The task is to find the share of Ga replaced by Al at which the band gap of Ga2O3 (C2/m) reaches 3.273 eV, within 0.100 eV. We answer it with PBEsol calculations in Quantum ESPRESSO 7.5. Calculations are available only at 0, 25, 50, 75 and 100 %, so the answer has to be chosen from among these settings.

A first calculation at 100 % yields 4.542 eV.

We started at one end of the available settings, and the value there is too high. Only the settings on the opposite side can help, so the next run uses 50 % and yields 3.330 eV.

This meets the target of 3.273 eV within the tolerance, which ends the search.